The question was which of 12 crystals of two elements had a minimum direct gap of 1.66 eV, within 0.10 eV. The minimum direct gap was calculated for one candidate at a time with PBEsol in the unnamed plane-wave code.

Earlier calculations had given the formation energy for each candidate, listed in the table below.

| candidate | structure | formation energy (eV/atom) |
|---|---|---|
| SiGe3 | P-4m2 | 0.0100 |
| RuSe2 | Pa-3 | -0.4895 |
| Si3Sn2 | Cm | 0.1182 |
| GaSe | Pnnm | -0.4627 |
| MgH2 | Pbcn | -0.2094 |
| GaCl2 | Pnna | -1.0446 |
| Sc2O3 | P-3m1 | -3.5314 |
| SnC | wurtzite | 0.7480 |
| BaO2 | I4/mmm | -1.9868 |
| In2O3 | Ia-3 | -1.6491 |
| Li2S | Pn-3m | -0.9974 |
| GaAs | zinc blende | -0.3164 |

Earlier results for crystals of two elements showed that those with a higher formation energy mostly had a smaller minimum direct gap, and this guided the choice of candidates. The calculation for Si3Sn2, the starting candidate, gave 0.26 eV. To raise the value, GaCl2 was calculated next, its formation energy being -1.0446 eV/atom and thus lower. The result was 3.41 eV. Taking a linear estimate through the two latest results, the target corresponded to a formation energy of about -0.3986 eV/atom. GaSe came nearest with -0.4627 eV/atom and gave 1.59 eV. This crystal matched the target of 1.66 eV, and the search was ended after three runs.